Runs with PBEsol in GPAW determine at which thickness of a hydrogen-capped film with (001) faces the ionisation energy of Si (diamond) comes to 5.358 eV, within 0.030 eV. Only the settings 5.4, 10.9, 16.3 and 21.7 Å are accessible to the calculations.

At 16.3 Å, the first run yields 4.835 eV. This is too low, and one run does not show which way to go. A second run at 21.7 Å gives 4.760 eV. The result moved away from the target, so the next run is at 10.9 Å, on the other side, giving 4.986 eV. Continuing in the same direction, a run at 5.4 Å gives 5.360 eV. This lies within the tolerance, and the search is complete.